Search among 11 crystals that contain phosphorus for one with a band gap of 2.541 eV, with a tolerance of 0.080 eV. The band gap of each candidate is calculated in turn, with r2SCAN+D3(BJ) in GPAW. Formation energies for each candidate, from earlier calculations:

| candidate | formation energy (eV/atom) |
|---|---|
| PCl2 (P-1) | -0.7071 |
| AlPTe4 (I222) | -0.0691 |
| GaBP2 (P-4m2) | -0.2592 |
| Al4AsP3 (P3m1) | -0.6902 |
| AuSbP2Se6 (C2) | -0.0993 |
| AlB3PN3 (Pmm2) | -0.6216 |
| GeP (R3m) | -0.0155 |
| Al2AsP (R3m) | -0.6622 |
| Hf2P3I3 (Pm) | -0.6297 |
| Ga2AsP (R3m) | -0.4656 |
| GaB3P4 (P-43m) | -0.2645 |

Earlier results for crystals that contain phosphorus show that those with a higher formation energy mostly have a smaller band gap. This guides the choice among the candidates. A first calculation on AlB3PN3 returns 1.847 eV. Too low. Next is PCl2, which has a lower formation energy (-0.7071 eV/atom), giving 2.576 eV. Found it. This crystal meets the tolerance after two runs.